Which strain along [11-20] under uniaxial stress gives SrMgS2 (R-3m) a volume per atom of 22.626 Å³ within 0.020 Å³? Calculations with PBE in VASP 6.6.1 answer this. Calculations are available only at -1, 0, +1 and +2 %.

Starting from +2 % gives 22.724 Å³. Because stretching a crystal usually gives it more volume, a value that is too high points to 0 % as the next setting. That run gives 22.519 Å³. A straight line through the last two results puts the target near +1.0 %. We run the nearest available setting, +1 %, and get 22.620 Å³. This is within the tolerance, so the search ends after three runs.